### The band gap across crystals of space group P2_1/c that contain oxygen: looking for a given value

Among 9 crystals of space group P2_1/c that contain oxygen, one with a band gap of 4.54 eV is wanted. Results within 0.07 eV count as a match. The band gap comes from r2SCAN+rVV10 calculations in VASP 6.6.1, done for one candidate after another. The atomic positions and cells were relaxed with PBE beforehand.

The mean atomic mass is already known for every candidate. It is listed in the table below.

| candidate | mean atomic mass (u) |
|---|---|
| ScTaO4 | 48 |
| HfO2 | 70 |
| RhRuO4 | 45 |
| ZrO2 | 41 |
| LaTaO4 | 64 |
| Sr2ZrHfO6 | 54 |
| YTaO4 | 56 |
| LuTaO4 | 70 |
| TiO2 | 27 |

Among crystals of space group P2_1/c that contain oxygen, a higher mean atomic mass mostly goes with a larger band gap. This is known from earlier results. It helps us choose the next candidate.

For the first run, I chose ZrO2. Its calculated band gap is 4.09 eV.

The result falls short of the target. The next crystal needs a higher mean atomic mass. RhRuO4 fits this with 45 u. Its result is 0.00 eV.

With RhRuO4, the search moved in the wrong direction. This goes against the rule of thumb. Other things besides the mean atomic mass must matter. The next step follows. Since the value is too low, the search moves to a higher mean atomic mass. The next candidate is HfO2, with 70 u. It gives 4.51 eV.

The search ends with HfO2. Its value of 4.51 eV meets the target.